The question here is at which share of Hg replaced by Mg the formation energy of CdHg3SeS3 (Amm2) reaches -0.9596 eV/atom, within 0.0500 eV/atom, and we answer it with MS2 calculations in VASP. We're limited here, because the only settings available for a run are 0, 33.3, 66.7 and 100 %.

Beginning at 0 %, the result is -0.2350 eV/atom. The first run lay at the limit of the available settings, and its value is too high. Of the settings left, 66.7 % is taken next. The result is -0.9269 eV/atom. This lands close enough to -0.9596 eV/atom, so we are done after two runs.